At which biaxial strain in the (0001) plane does the minimum direct gap of Ga6PN5 (P31m) reach 1.72 eV, to within 0.01 eV? Calculations with r2SCAN in the unnamed code can answer that. The atoms sit where a prior relaxation with PBEsol placed them. Runs are possible at 0, +0.5, +1 and +1.5 %, and at no other settings.

The first run, at 0 %, gives 1.77 eV.

With the first run at a limit of the range and its value too high, the remaining candidates all lie on one side. Trying +1 % next gives 1.72 eV. With that, the target of 1.72 eV is met within the tolerance after two runs.